# The pressure that brings CO2 (Cmce) to the wanted minimum direct gap

The task is to find the pressure at which CO2 (Cmce) has a minimum direct gap of 7.901 eV, within 0.005 eV. I use SOGGA11 calculations in VASP for it. I relaxed the crystal structures beforehand with r2SCAN+rVV10, a different method from the one behind these values. Keep in mind that the setup allows 0, 0.5, 1 and 2 GPa and nothing else.

Starting at 1 GPa, I get a value of 7.863 eV. The value lies below the target. To find the direction, I add a run at 2 GPa, which gives 7.819 eV. Drawing a straight line through the last two results, I expect the target near 0.14 GPa. I run the nearest available setting, 0 GPa, and get 7.911 eV. The target lies between the results at 0 GPa and 1 GPa, so I try 0.5 GPa, which lies between them. It gives 7.886 eV. Although 7.901 eV falls between the results for the neighbouring settings 0 GPa and 0.5 GPa, neither of them comes within the tolerance, so the search ends without a match. Of the two, 0 GPa comes closest with 7.911 eV, and interpolating linearly between them puts the target near 0.20 GPa.